The question was at which biaxial strain in the (111) plane the mean nearest-neighbour distance of GaSb (zinc blende) reached 2.623 Å, within 0.001 Å. I answered it with calculations using PBEsol in Quantum ESPRESSO 7.5. The calculations could only be run at -1.2, 0, +1.2 and +2.4 %.

Starting at 0 %, I got 2.643 Å. With the result too high, I used the fact that stretching a crystal usually moves its atoms apart to pick the side of the next step. -1.2 % gave 2.623 Å. That met the target: at -1.2 % the value was 2.623 Å, against 2.623 Å, after two runs in total.